The aim of this part was to find the biaxial strain in the (11-20) plane at which the band gap of MgZn2CdO4 (R3m) reached 0.218 eV, within 0.006 eV. To answer this, calculations were run with PBEsol in VASP 6.6.1. The only settings at which runs could be carried out were 0, +1, +2 and +3 %.

The first setting tried was 0 %, and the result was 0.334 eV. With the first result too high at the outermost setting, only one direction was left to search. I then ran +1 %, and it gave 0.300 eV. A linear estimate from the last two runs put the target at about +3.4 %. The closest setting available was +3 %, and the run there gave 0.215 eV. This was within the tolerance of the target, so the search ended.